Matching a required Fermi velocity within crystals that contain silicon

Which of 12 crystals that contain silicon has a Fermi velocity of 3.521 ×10⁵ m/s, within 0.100 ×10⁵ m/s? The Fermi velocity is calculated with LDA in CP2K, one candidate at a time. The geometries used here had been relaxed with PBE.

Known values of the mean atomic mass are given for all candidates in the following table.

```json
[
  {"candidate": "VCo2Si (Heusler)", "mean atomic mass (u)": 49.2},
  {"candidate": "SiC (rock salt)", "mean atomic mass (u)": 20.0},
  {"candidate": "FeSi (CsCl type)", "mean atomic mass (u)": 42.0},
  {"candidate": "MnAlNiSi (F-43m)", "mean atomic mass (u)": 42.2},
  {"candidate": "La2CuSi (P4/mmm)", "mean atomic mass (u)": 92.4},
  {"candidate": "Cr2SiP (P-6m2)", "mean atomic mass (u)": 40.8},
  {"candidate": "Si3C (P3m1)", "mean atomic mass (u)": 24.1},
  {"candidate": "Ca2AgSi (Amm2)", "mean atomic mass (u)": 54.0},
  {"candidate": "Si2GeC (P3m1)", "mean atomic mass (u)": 35.2},
  {"candidate": "La2CdSi (Amm2)", "mean atomic mass (u)": 104.6},
  {"candidate": "NiSi2 (fluorite)", "mean atomic mass (u)": 38.3},
  {"candidate": "MoSiGe (I4mm)", "mean atomic mass (u)": 65.6}
]
```

In earlier results for crystals that contain silicon, the mean atomic mass and the Fermi velocity mostly change in opposite directions: a higher mean atomic mass is accompanied by a lower Fermi velocity. The choice of candidates follows this trend. A first calculation is made for La2CdSi, giving 2.151 ×10⁵ m/s. Since the result is too low, a lower mean atomic mass is required. The candidate La2CuSi (92.4 u) gives 3.387 ×10⁵ m/s. The value falls short of the target. Next, MoSiGe is chosen for its lower mean atomic mass (65.6 u), and 4.311 ×10⁵ m/s is obtained. On the basis of the results obtained and the rule by which the search was guided, the wanted crystal is expected to have a mean atomic mass between 65.6 u and 92.4 u. No untried candidate falls within this range, and the search is therefore closed without a match. The closest result, 3.387 ×10⁵ m/s, was obtained for La2CuSi.